Search among crystals that contain rhenium for a set density of states near the Fermi level

This entry records a search among 9 crystals that contain rhenium for one with a density of states near the Fermi level of 0.78 states/eV per atom, within 0.02 states/eV per atom. Candidates are calculated one after another with LDA, using GPAW 26.7.0. The geometries come from an earlier relaxation with rVV10. The candidates are listed below with their mean atomic mass, which is already known.

```
candidate  structure  mean atomic mass (u)
ReTe2       P6_3/mmc                147.14
ReMoTe3S        P3m1                116.17
ReTe2      CdI2 type                147.14
ReMoTe4        P-6m2                132.09
TaReTeSe3       P3m1                121.95
ReMoTe2S2       P3m1                100.25
ReSnS4         P-6m2                 72.19
ReSn2S6        P-3m1                 68.44
NbReTeSe3       P3m1                107.27
```

Earlier results for crystals that contain rhenium show that those with a higher mean atomic mass mostly have a higher density of states near the Fermi level, which guides the choice of candidate. Starting with ReSn2S6, the result is 0.36 states/eV per atom. This is too low, so a crystal with a higher mean atomic mass is tried next: TaReTeSe3, whose mean atomic mass is 121.95 u. It gives 0.79 states/eV per atom. This crystal is therefore the one that was looked for, and no further candidates need checking.